Matching a required mean nearest-neighbour distance within crystals of space group P3m1

This entry records a search among 13 crystals of space group P3m1 for one with a mean nearest-neighbour distance of 2.189 Å, within 0.030 Å. Candidates are calculated one after another with PBE, using the unnamed plane-wave code.

The mean atomic mass of each candidate is already known and is listed below.

| candidate | mean atomic mass (u) |
|---|---|
| HfSi3C4 | 38.85 |
| Si3Ge2PbC2 | 57.59 |
| Si3SnC2 | 37.83 |
| MgZnCdTe3 | 97.48 |
| MgCd3O4 | 53.19 |
| Mg2Zn2SeS3 | 44.32 |
| SiGeSn2C4 | 48.27 |
| Al3GaIn2Sb6 | 92.57 |
| In2Au6PdBi | 172.69 |
| Sc2Al3InN6 | 30.81 |
| HfSiSnC | 84.32 |
| Al7Co4Ni3 | 42.91 |
| MgPbSe2 | 97.36 |

In earlier results for crystals of space group P3m1, those with a higher mean atomic mass have mostly had a larger mean nearest-neighbour distance. This trend, which holds for crystals of space group P3m1, is used to guide the choice.

First, In2Au6PdBi is calculated: 2.800 Å. The result exceeds the target, so a crystal with a lower mean atomic mass is needed. MgZnCdTe3, with 97.48 u, gives 2.759 Å. This is too high, so a crystal with a lower mean atomic mass is tried next: Sc2Al3InN6, whose mean atomic mass is 30.81 u. It gives 1.978 Å. The last two results, joined by a straight line, reach the target at a mean atomic mass of approximately 48.82 u. The next candidate is therefore SiGeSn2C4 (48.27 u), giving 2.005 Å. Since this lies below the target, the next candidate is Si3Ge2PbC2, with a higher mean atomic mass of 57.59 u. It gives 2.169 Å. This is the crystal being sought, so the search ends here.